The pressure at which WMoTe2Se2 (P3m1) attains a mean nearest-neighbour distance of 2.597 Å, within 0.001 Å, is sought through calculations with PBE+D3(BJ) in GPAW 26.7.0. Results are available solely for 0, 1.5, 3 and 4.5 GPa.

The first run, at 3 GPa, gives 2.583 Å. The result is too low, and because pressure usually brings the atoms closer together, the correction points toward 0 GPa. The run there gives 2.597 Å. This meets the target within the tolerance and concludes the search.